The goal is a density of 3.176 g/cm³ for SiC (P6_3mc), with a tolerance of 0.009 g/cm³. We vary the biaxial strain in the (0001) plane and calculate each case with PBE in GPAW. The choice is restricted. Runs are possible at -1.6, -0.8, 0, +0.8 and +1.6 %, and not at values in between.

The first run, at +1.6 %, gives 3.067 g/cm³.

Here the result is too low. Since stretching a crystal usually lowers its density, we can tell where to look rather than guess. The next run uses 0 %, and it yields 3.156 g/cm³.

The change helped, yet the target is still ahead. The next run, at −1.6 %, yields 3.249 g/cm³.

With the target between the results at −1.6 % and 0 %, the obvious next step is −0.8 %. It yields 3.202 g/cm³.

We have now tried −0.8 % and 0 %, which sit next to each other among the settings. Their results lie on either side of 3.176 g/cm³, but neither is close enough. The best we can report is 0 %, with 3.156 g/cm³. A straight line between the two points meets the target at roughly −0.35 %.

Here are all the runs from this text, set out in order. The first row is the first run made.

```
strain (%)  density (g/cm³)
1.6                   3.067
0                     3.156
−1.6                  3.249
−0.8                  3.202
```